The question is at which pressure the lattice parameter a of Ga4GeO8 (C2/m) reaches 11.681 Å, within 0.060 Å. I answer it with PET-MAD-S 1.6 calculations in UPET. The available runs cover 0, 3, 6 and 12 GPa, with nothing in between.

Starting at 6 GPa, I get a value of 11.867 Å. The value so far is too high. Since pressure usually shortens the lattice parameters, I move to 12 GPa, which gives 11.551 Å. Although 11.681 Å falls between the results for the neighbouring settings 6 GPa and 12 GPa, neither of them comes within the tolerance, so the search ends without a match. Of the two, 12 GPa comes closest with 11.551 Å, and interpolating linearly between them puts the target near 9.5 GPa.